**Picking one of the crystals that contain iron to match a minimum direct gap**

Question: which of 9 crystals that contain iron has a minimum direct gap of 1.477 eV, within 0.020 eV? Minimum direct gap was calculated one candidate at a time with r2SCAN in GPAW 26.7.0. Known beforehand for each candidate is its mean atomic mass:

```
candidate             mean atomic mass (u)
BaTiFe2O6 (R3)                          39
FeSb2S4 (Pnma)                          61
BaFe2S4 (I4/m)                          54
Zn2FeH6 (Fm-3m)                         21
AlFe2BiO6 (R3)                          44
FeOF (Pmn2_1)                           30
BaCaFeH6 (F-43m)                        27
NbFeP (half-Heusler)                    60
FeBO3 (R-3c)                            23
```

Previous results for crystals that contain iron say that a higher mean atomic mass mostly means a smaller minimum direct gap, at least within this group. The search relies on that. I started with FeBO3. Result: 1.786 eV. Since the value is too high, a higher mean atomic mass is needed. FeOF, with 30 u, gives 1.891 eV. FeOF goes the wrong way relative to the trend. Mean atomic mass alone does not decide the outcome. Since the value is too high, a higher mean atomic mass is needed. AlFe2BiO6, with 44 u, gives 1.469 eV. This crystal meets the target within the tolerance. Total: three runs.